Matching a required maximum zone-centre phonon frequency without LO shift among crystals that contain tellurium

Which of 11 crystals that contain tellurium has a maximum zone-centre phonon frequency without LO shift of 289 cm⁻¹, within 7 cm⁻¹? The maximum zone-centre phonon frequency without LO shift is calculated with vdW-DF-cx in SIESTA for one candidate at a time.

Previous calculations provide the volume per atom for all candidates.

```
candidate            volume per atom (Å³)
CaZnTe2 (R-3m)                       27.8
HgPbTeSe (R3m)                       36.8
Ga3InTe2Se2 (P3m1)                   28.9
GaSnTe2 (P4/mmm)                     29.4
MoTe2 (P6_3/mmc)                     25.5
HgPbTe2 (R-3m)                       30.8
ZnSnTe2 (P4mm)                       30.1
Ga2Te2Se (R-3m)                      25.6
InTe (P6_3/mmc)                      35.6
Sb2Te3 (R-3m)                        32.7
K2Te (antifluorite)                  45.3
```

Earlier results for crystals that contain tellurium show that those with a larger volume per atom mostly have a lower maximum zone-centre phonon frequency without LO shift. This relation guides the choice among the candidates.

The calculation for the first candidate, Sb2Te3, yields 165 cm⁻¹.

To raise the value, a crystal with a smaller volume per atom is needed. MoTe2, with 25.5 Å³, gives 292 cm⁻¹.

After two runs, MoTe2 is found to meet the target, with 292 cm⁻¹.